You wanted to know which of the 10 crystals that contain lithium has a mean nearest-neighbour distance of 2.996 Å, within 0.020 Å. Since the mean nearest-neighbour distance has to be calculated for one candidate at a time, I ran them one after another with PBE in VASP 6.6.1.

For every candidate the mean atomic mass was already available, as the table below shows.

```
candidate,mean atomic mass (u)
LiInTeSe (I2_12_12_1),82
LiAgS (half-Heusler),49
Li8HfO6 (R-3),22
LiI (rock salt),67
Li4InAuSn2 (R-3m),72
LiBr (rock salt),43
Li3Zn3Cr2 (P4mm),40
Li4Zn3CdP4 (P-43m),38
Na3Li3Sb2 (P3m1),42
Li2CuGe (F-43m),38
```

For crystals that contain lithium, earlier results show the mean atomic mass and mean nearest-neighbour distance mostly rise together: where the mean atomic mass is higher, the mean nearest-neighbour distance is mostly larger as well. That guided the choice.

I started with LiBr, whose mean nearest-neighbour distance came out at 2.754 Å. Since the result was below the target, I moved to LiI, with a higher mean atomic mass of 67 u, and got 3.009 Å. That makes this crystal the one being looked for, and the search stops here.